Choice of thickness of a film with (11-20) faces for a set mean nearest-neighbour distance of CaSi2 (CdI2 type)

The question is at which thickness of a film with (11-20) faces the mean nearest-neighbour distance of CaSi2 (CdI2 type) reaches 2.668 Å, within 0.002 Å. Calculations with PBE in CP2K 2026.2 answer it. Only the settings 5.8, 7.7, 9.7 and 11.6 Å are available for runs.

The search starts at 7.7 Å. The value there is 2.656 Å.

The target is higher. With one run only, the way to go is unclear. The next run is at 11.6 Å. It gives 2.627 Å.

The last step went the wrong way. The next run is on the other side, at 5.8 Å. It gives 2.668 Å.

This value counts as a match for the target of 2.668 Å. The search ends here.